This search looks for the share of Al replaced by Sc at which the transverse speed of sound of AlN (wurtzite) comes to 6.1 km/s, to within 0.1 km/s. PBEsol calculations, run in Quantum ESPRESSO. We can compute at 0, 25, 50 and 75 %, and at no setting in between.

The starting run, at 25 %, yields 4.9 km/s. Too low, and the direction is not yet known. Second run at 0 %: 6.1 km/s. This is within tolerance of the target, so the search ends.